We want to find, among 10 point defects in crystals that contain oxygen, a crystal whose defect formation energy is 6.8 eV, allowing 0.5 eV. The defect formation energy is calculated for one candidate after another with PET-OMat-S in UPET.

For each candidate the maximum shift of a host atom is known from earlier calculations, and the values are as follows.

| candidate | crystal structure | defect | max. shift of a host atom (Å) |
|---|---|---|---|
| La2O3 | P-3m1 | O vacancy (4-fold site), −1% biaxial strain in the (0001) plane, cell of 29 atoms | 0.182 |
| LaYNb2O8 | C2 | La-on-Nb antisite (site 2 of 2), cell of 24 atoms | 0.488 |
| Li2TaNbO6 | R3 | Ta vacancy, cell of 39 atoms | 0.630 |
| MgSnO3 | R-3 | Mg-on-Sn antisite, cell of 40 atoms | 0.088 |
| BaTiO3 | Cmm2 | Ti vacancy, +2.4% biaxial strain in the (110) plane, cell of 29 atoms | 0.424 |
| Bi4BrCl3O4 | Amm2 | Br interstitial, cell of 25 atoms | 2.555 |
| ZnO | I4/mmm | Zn vacancy, −0.8% biaxial strain in the (001) plane, cell of 31 atoms | 0.186 |
| BaSrZrHfO6 | P4/mmm | Hf-on-Zr antisite, cell of 40 atoms | 0.019 |
| Hf2SiGeO8 | I-4 | Si-on-Hf antisite (site 2 of 2), cell of 24 atoms | 0.335 |
| ZnAlInO4 | R3m | Al vacancy, cell of 48 atoms | 0.375 |

For point defects in crystals that contain oxygen, earlier results suggest that where the maximum shift of a host atom is larger, the defect formation energy is mostly higher as well. That points us toward the next candidate.

The search begins with the Ti vacancy in BaTiO3, whose defect formation energy turns out to be 13.3 eV. That is too high, so we turn to a crystal with a smaller maximum shift of a host atom: the Hf-on-Zr antisite in BaSrZrHfO6, whose maximum shift of a host atom is 0.019 Å. It gives -0.5 eV. Treating the last two results as lying on a straight line, we expect the target near a maximum shift of a host atom of 0.233 Å. We take the Zn vacancy in ZnO, whose maximum shift of a host atom of 0.186 Å is closest, and get 3.3 eV. A straight line through the last two results puts the target at a maximum shift of a host atom of about 0.340 Å. Of the remaining candidates, the Si-on-Hf antisite in Hf2SiGeO8 comes nearest (0.335 Å), and it gives 6.8 eV. The search is complete after four runs, since this crystal meets the requirement.